Screening crystals of four elements for a target net spin moment per atom

Among 11 crystals of four elements, we look for one with a net spin moment per atom of 0.535 μB within 0.040 μB, calculating candidates one at a time with LDA in GPAW 26.7.0. Structural relaxation was carried out beforehand with PBEsol.

From earlier calculations, the candidates have the following densities of states near the Fermi level.

| candidate | structure | DOS within 0.2 eV of the Fermi level (states/eV per atom) |
|---|---|---|
| VNi2PtSi4 | Pm | 0.60 |
| TiCrCN | R3m | 0.76 |
| Co3PtGeS2 | R-3m | 1.13 |
| Co3W3SiGe2 | P-62m | 1.35 |
| AlFePtRh | Pmmm | 1.00 |
| CrMoGe2S2 | P2/m | 0.68 |
| LiFeAgTe2 | C2/m | 1.05 |
| Ba2TiMoS6 | P-3m1 | 0.47 |
| MnFeCo3Pt3 | P4mm | 1.26 |
| TiCoBi2O6 | Fm-3m | 0.40 |
| ZnCo3Au3Pd | P4mm | 1.09 |

Earlier results for crystals of four elements show that those with a higher density of states near the Fermi level mostly have a larger net spin moment per atom, which guides the choice.

First, MnFeCo3Pt3 is calculated, giving 1.295 μB. This is too high, so a crystal with a lower density of states near the Fermi level follows: TiCrCN (0.76 states/eV per atom), which gives 0.188 μB. A linear estimate from the last two results places the target at a density of states near the Fermi level of about 0.92 states/eV per atom. The closest remaining candidate is AlFePtRh, at 1.00 states/eV per atom, which gives 0.925 μB. The search ended with no match. The guiding rule and the results so far place the density of states near the Fermi level of the wanted crystal between 0.76 states/eV per atom and 1.00 states/eV per atom. No untried candidate lies in this interval. Closest result: TiCrCN, with 0.188 μB.